We look for the biaxial strain in the (001) plane at which KLaTiO4 (P4/nmm) has a strain normal to the plane of 2.02 %, within 0.30 %. The runs use PBEsol in VASP 6.6.1. We can only run the calculations at -2, -1, +1 and +2 %.

Starting at +2 % yields −2.13 %. So far the result is too low. We know that a crystal that is stretched in a plane usually gets thinner across it. This points to +1 %, which gives −1.11 %. From the last two runs, a straight line hits the target at roughly −2.1 %. At −2 %, the closest setting, the result is 2.49 %. The results at −2 % and +1 % bracket the target. The run at −1 %, in between, gives 1.21 %. No setting meets the target. −2 % and −1 % are neighbours, and the target of 2.02 % lies between their results. Neither is within the tolerance. The closest is −2 %, with 2.49 %. A straight line between the two reaches 2.02 % at about −1.6 %.